At which isotropic strain does the pressure of SnO2 (rutile) reach −4 GPa, within 1 GPa? Calculations with PBEsol in the unnamed code answer this. Runs can only be done at +0.6, +1.2, +1.8, +2.4 and +3 %.

The first run, at +1.8 %, gives −9 GPa.
So far the result is too low. It is known that compressing the lattice raises the pressure. This points to +1.2 % as the next setting, which gives −6 GPa.
Drawing a straight line through the last two results puts the target near +0.80 %. The next run is at +0.6 %, the nearest setting available, and gives −3 GPa.
This is within the tolerance, and the search ends after three runs.

All runs are collected here in the order they were carried out.

| strain (%) | pressure (GPa) |
|---|---|
| 1.8 | −9 |
| 1.2 | −6 |
| 0.6 | −3 |